## Finding the pressure that gives Pt (fcc) a chosen lattice parameter a

The task: find the pressure at which Pt (fcc) has a lattice parameter a of 3.9529 Å, give or take 0.0030 Å. Calculations with PET-OMat-S, run in UPET 0.3.1, will answer it. Before you choose, check which settings are available. The calculations exist only for 0, 3, 6 and 12 GPa.

As a first run, we take 0 GPa. This gives 3.9686 Å. So far the value is too high. Since pressure usually shortens the lattice parameters, the next setting should lie on the side this points to, so we try 6 GPa. It gives 3.9377 Å.

Next, we draw a straight line through the last two points. It meets the target near 3.0 GPa, so we run at 3 GPa, the closest setting, and get 3.9545 Å. Since this lies within the tolerance, no further runs are needed.